## Finding the biaxial strain in its plane for a set film height in Sn3Se5S (single layer)

Here, SevenNet-l3i5 calculations in SevenNet 0.13.0 locate the biaxial strain in its plane that gives Sn3Se5S (single layer) a film height of 3.17 Å to within 0.01 Å. Runs are possible at 0, +1, +2 and +3 % only.

The search begins at 0 %, which yields 3.21 Å. The first result, from a setting at the end of the range, lies above the target. The remaining settings all lie on one side, and the search picks +1 % from them. This run returns 3.18 Å. This meets the target of 3.17 Å within the tolerance, so no further run follows.